At what strain along [0001] under uniaxial stress does the volume per atom of GePb2C (R3m) reach 25.792 Å³, within 0.010 Å³? Calculations with PBEsol in CP2K 2026.2 answer this. Only a limited set of settings is available. It consists of -0.75, 0, +0.75 and +1.5 %.

We start at 0 %. The result is 25.627 Å³.

We know that stretching a crystal usually gives it more volume. The current value is too low. This points to +1.5 % as the next setting. The result is 25.797 Å³. This is within the tolerance. The search ends.